Here the aim is to adjust the biaxial strain in the (0001) plane until the density of WMoSeS3 (P3m1) comes within 0.01 g/cm³ of 6.98 g/cm³. Each run is a calculation with GFN1-xTB in tblite 0.8.0. The calculations can be carried out only at the following settings: -0.5, 0, +0.5 and +1 %.

A first calculation is made at −0.5 %. The result is 7.16 g/cm³. The current value is too high. From physics we expect the following: stretching a crystal usually lowers its density. Following this, we continue with 0 % and obtain 7.10 g/cm³. A linear estimate from the last two runs places the target near +1.00 %. The closest setting we can use is +1 %, and there the result is 6.98 g/cm³. With this result the target is met within the tolerance. In total the search required three runs.